The question is which of 14 crystals of three elements has a minimum direct gap of 1.38 eV, within 0.10 eV. I calculate the minimum direct gap with HSE06 in the unnamed plane-wave code, one candidate at a time. The geometries come from an earlier relaxation with PBE+D3(BJ). The mean atomic mass is already known for every candidate and is listed below.

```
candidate  structure  mean atomic mass (u)
MgSnO2            Pm                    44
CrMoO6            Pm                    30
YAuS2           P3m1                    87
MoTeSe           R3m                   101
Sc2Br3F3          R3                    48
ZrSnS4         P-3m1                    56
AlB3As4        P-6m2                    45
Zr3Se4S2        C2/m                    73
MoSeS         P6_3mc                    69
Zr3Se4S2       P-3m1                    73
La4Te3S3         R3m                   103
Ga3InSe4        P3m1                    80
WMoS4           C2/m                    68
Bi4Te3S3        P2/m                   131
```

Earlier results for crystals of three elements show that those with a higher mean atomic mass mostly have a smaller minimum direct gap. This relation guides the choice among the candidates. The first calculation, for WMoS4, gives a minimum direct gap of 2.12 eV. Above the target, so next comes Ga3InSe4, whose mean atomic mass is higher at 80 u. It gives 1.44 eV. That is within tolerance of the target, so this is the crystal the search was for.